**Search over the shear strain between [100] and [010] for a desired mean nearest-neighbour distance of ZrO2 (P2_1/c)**

Which shear strain between [100] and [010] gives ZrO2 (P2_1/c) a mean nearest-neighbour distance of 2.070 Å, within 0.001 Å? To find out, we ran PBEsol calculations in VASP 6.6.1 at several settings. The calculations are restricted to the following settings: 0, +2.25, +4.5 and +6.75 %.

The initial setting is 0 %, and it gives 2.084 Å.

With the first run at the extreme setting and its value too high, there is no room to move outward. The search proceeds with +4.5 % and obtains 2.076 Å.

Based on a linear estimate through the last two runs, the target should lie at about +7.9 %. At +6.75 %, the nearest available setting, the result is 2.070 Å.

The search is therefore complete after three runs.